Target: a band gap of 1.90 eV for SiC7 (P-43m), with a tolerance of 0.03 eV. We vary the biaxial strain in the (001) plane and calculate each case with PBEsol in VASP 6.6.1. Any run has to use one of 0, +0.8, +1.6 and +2.4 %. Settings in between are not available.

At +1.6 % the result is 2.11 eV.

That is too high. One run does not tell us which way to go, so we try +2.4 % next and get 1.91 eV.

That lands within the tolerance around the target 1.90 eV, and we stop.